I wanted to find which of 8 tin-doped crystals that contain phosphorus has a change in volume per atom of 1.5 %, within 0.1 %, calculating the change in volume per atom for one candidate at a time with SevenNet-0+D3(BJ) in SevenNet.

The table below gives the distance to the site's neighbours of each candidate, taken from earlier calculations.

| candidate | crystal structure | defect | mean distance to neighbours (Å) |
|---|---|---|---|
| Al2AsP | R3m | Sn-doped, +1.2% biaxial strain in the (0001) plane, cell of 28 atoms | 2.6046 |
| AlGaIn2P4 | P3m1 | Sn-doped, cell of 32 atoms | 2.5598 |
| Al6Sb2As3P | Cm | Sn-doped, cell of 24 atoms | 2.6002 |
| Ga2InP3 | P3m1 | Sn-doped, cell of 24 atoms | 2.5384 |
| CdP2 | Pna2_1 | Sn-doped, cell of 24 atoms | 2.5177 |
| Ga4As3P | R3m | Sn-doped, −0.5% biaxial strain in the (0001) plane, cell of 32 atoms | 2.5668 |
| Al4As3P | P-43m | Sn-doped, cell of 32 atoms | 2.6017 |
| K2BaMgP2O8 | P-3m1 | Sn-doped, cell of 42 atoms | 1.9404 |

For tin-doped crystals that contain phosphorus, earlier results show that a larger distance to the site's neighbours mostly goes with a smaller change in volume per atom, and I choose the next candidate on that basis. I began with Sn-doped Ga4As3P, whose change in volume per atom I calculated as 0.7 %. To bring the value up, I picked Sn-doped CdP2, with a smaller distance to the site's neighbours (2.5177 Å), and got 2.9 %. A straight line through the last two results puts the target at a distance to the site's neighbours of about 2.5489 Å. Of the remaining candidates, Sn-doped Ga2InP3 comes nearest (2.5384 Å), and it gave 2.1 %. The result is above the target. Next came Sn-doped AlGaIn2P4, with a larger distance to the site's neighbours of 2.5598 Å, which gave 1.5 %. For Sn-doped AlGaIn2P4 I obtained 1.5 %, which meets the target. In total I needed four runs.